**Setting the pressure so that Ga3In2P5 (R3m) has the required volume per atom**

Which pressure gives Ga3In2P5 (R3m) a volume per atom of 21.40 Å³, within 0.10 Å³? Runs with PET-OMAD-S in UPET 0.3.1 settle this. The runs are restricted to 0, 2, 4 and 6 GPa, and no other settings are available.

A first calculation at 6 GPa yields 20.67 Å³. So far the result is too low, and pressure lowers the volume per atom. This points to 4 GPa, where we obtain 21.12 Å³. Linearly, the target would lie at about 2.8 GPa. The closest setting available is 2 GPa. It gives 21.63 Å³. Between the neighbouring settings 2 GPa and 4 GPa the result passes 21.40 Å³, but neither comes within the tolerance. The best available is 2 GPa, giving 21.63 Å³. Drawing a straight line between the two results, the target would be reached at about 2.9 GPa.